Which of 11 crystals that contain tellurium comes to a minimum direct gap of 1.41 eV, within 0.05 eV, was determined through successive rSCAN calculations in VASP 6.6.1, one candidate per run. The atomic positions and cell shapes had been optimized beforehand with PBEsol. For all candidates, the mean atomic mass is known beforehand, as shown below.

```
candidate    structure  mean atomic mass (u)
GeTeO4            Cmmm                  44.0
GePbTeS            R3m                 109.9
MgCd2HgTe4          Pm                 120.0
Sn2PbTe2Se        P3m1                 129.8
InTlTeSe          Ima2                 131.4
GaBTeO2             Cc                  48.0
Y8Te3SO8        P4/mmm                  62.7
InTlTe2         I4/mcm                 143.6
HgPb3Te3Se        Amm2                 160.5
CdCu2SiTe4       I-42m                  97.2
MgZn2Cd2Te5       Imm2                 101.8
```

Among crystals that contain tellurium, a higher mean atomic mass has in earlier results mostly gone with a smaller minimum direct gap, which served as a guide in choosing the next candidate.

The first candidate is InTlTe2, whose minimum direct gap comes out as 0.73 eV. The result lies below the target, and the search moves to a lower mean atomic mass. For CdCu2SiTe4 (97.2 u) the calculation yields 0.76 eV. Since the value falls short of the target, the next candidate is GaBTeO2, whose mean atomic mass is lower at 48.0 u. Its result is 1.39 eV. After three runs, GaBTeO2 gives 1.39 eV, which satisfies the target.